At which pressure does the minimum direct gap of ZnSe (zinc blende) reach 1.24 eV, within 0.01 eV? Calculations with PBEsol in VASP answer this. Calculations are available only at 0, 1, 2 and 4 GPa.

A first run at 2 GPa yields 1.35 eV. Since the result is too high and the direction is not yet known, a second run at 4 GPa follows, giving 1.45 eV. The last two runs, joined by a straight line, reach the target at about -0.2 GPa. The run at 0 GPa, the nearest setting, yields 1.23 eV. The result is within the tolerance, so the search stops here, after three runs.